Here the target is a mean nearest-neighbour distance of 1.846 Å for GaCuO2 (R-3m), within 0.001 Å, and the quantity we vary is the strain along [0001] under uniaxial stress. Calculations are done with LDA in the unnamed plane-wave code. Keep in mind that calculations are available only at -0.8, 0, +0.8 and +1.6 %, so the answer has to be one of these settings.

At 0 %, the first calculation yields 1.855 Å. So far the result is too high. Recall that stretching a crystal usually moves its atoms apart. Following that, we try −0.8 % next and obtain 1.847 Å. That is close enough to the target of 1.846 Å, and the search ends after two runs.